The aim is to find, among 10 crystals that contain fluorine, one with a band gap of 1.9 eV within 0.4 eV. Candidates are calculated one at a time with GLLB-SC in GPAW 26.7.0. The crystal structures had been relaxed beforehand with a different method, PBE.

Each candidate's mean atomic mass is known beforehand and given in the table.

```
candidate  structure  mean atomic mass (u)
BaCdAsF       P4/nmm                 85.92
BaCdSbF       P4/nmm                 97.62
HfNF          Pmn2_1                 70.50
MgF2          rutile                 20.77
Ca3PbF8         Cmmm                 39.95
ZnF2          rutile                 34.46
CsAsF6           R-3                 40.23
BaCdBiF       P4/nmm                119.43
CdSnF6           R-3                 43.14
Ba2MgF6        P-3m1                 45.88
```

For crystals that contain fluorine, previous results indicate that the band gap is mostly smaller where the mean atomic mass is higher. Candidates are chosen accordingly.

1. First, MgF2 is calculated, giving 12.5 eV.
2. As the value is above the target, BaCdSbF is tried next, having a higher mean atomic mass (97.62 u). It yields 0.5 eV.
3. From a straight line through the last two points, a mean atomic mass of about 88.65 u is expected to meet the target. BaCdAsF comes closest at 85.92 u and gives 1.7 eV.

This lies within the tolerance of the target, and the crystal is the one looked for. The search ends after three runs.